Band gap of AlIn2N3 (I-4m2) as a function of strain along [001] under uniaxial stress

Task: find the strain along [001] under uniaxial stress at which AlIn2N3 (I-4m2) has a band gap of 0.43 eV, give or take 0.01 eV. Each run uses PBEsol in CP2K 2026.2. Runs are only possible at 0, +1.2, +2.4 and +3.6 %.

We start at +2.4 %. The result is 0.39 eV.

That is too low. One run cannot show which way to go, so we try a second setting, at +1.2 %. It gives 0.43 eV. This is within the tolerance, so the search ends.